Which of 11 crystals that contain aluminium has a formation energy of -1.32 eV/atom, within 0.05 eV/atom? I calculate the formation energy candidate by candidate with PET-MAD-S 1.6 in UPET 0.3.1.

Before starting, I collect the known volume per atom of each candidate from earlier calculations in a table.

| candidate | volume per atom (Å³) |
|---|---|
| Al4Sb3As (P-4m2) | 27.8 |
| Sc2Al2InN5 (Immm) | 10.5 |
| Al2SbAs (P3m1) | 26.2 |
| TiNbAlC (P6_3mc) | 14.1 |
| Al3GaSbAs2P (Amm2) | 23.8 |
| AlBAs2 (C2/m) | 18.1 |
| Al3InN4 (Pm) | 11.6 |
| Al2Ga2PN3 (Pm) | 12.8 |
| Al3GaBi2SbP (Cm) | 28.1 |
| TiAl4Cu (I4/mmm) | 18.4 |
| AlInTe2 (R-3m) | 28.6 |

I guide the choice by a trend seen in earlier results for crystals that contain aluminium: those with a larger volume per atom mostly have a higher formation energy.

For the first candidate, Al4Sb3As, the result is -0.33 eV/atom. Too high. The next candidate has a smaller volume per atom: Al3InN4 (11.6 Å³). The result is -1.21 eV/atom. Since the result exceeds the target, I choose Sc2Al2InN5, with a smaller volume per atom of 10.5 Å³. It yields -1.32 eV/atom. The result is close enough to -1.32 eV/atom, so this crystal is my answer.